Which of the crystals of space group P312 reaches a given band gap

This part of the data set asks which of 8 crystals of space group P312 has a band gap of 1.83 eV, within 0.09 eV. The band gap is calculated for one candidate at a time with PBE in ABINIT. The table below lists the mean nearest-neighbour distance of each candidate, taken from earlier calculations.

\begin{tabular}{lr}
\hline
candidate & mean nearest-neighbour distance (Å) \\
\hline
CaLiAlF6 & 1.9091 \\
Ta6C2N & 2.1762 \\
HfCdMoO6 & 1.9967 \\
PbSbAsO6 & 1.9743 \\
CdMoSiO6 & 1.8764 \\
KAuSeO6 & 1.9583 \\
CdMoSnO6 & 2.0033 \\
Ta6CN2 & 2.1697 \\
\hline
\end{tabular}

Within crystals of space group P312, previous results show an opposite trend between the two properties: as the mean nearest-neighbour distance increases, the band gap mostly decreases. The next candidate is chosen with this in mind. First, Ta6CN2 is calculated. Its band gap is 0.00 eV. That is below the target. The next candidate therefore has a smaller mean nearest-neighbour distance: HfCdMoO6, at 1.9967 Å, which gives 2.17 eV. A linear estimate from the last two results places the target near a mean nearest-neighbour distance of 2.0238 Å. The closest remaining candidate is CdMoSnO6, at 2.0033 Å. It gives 1.87 eV. The search stops here, since this crystal is the one that was looked for.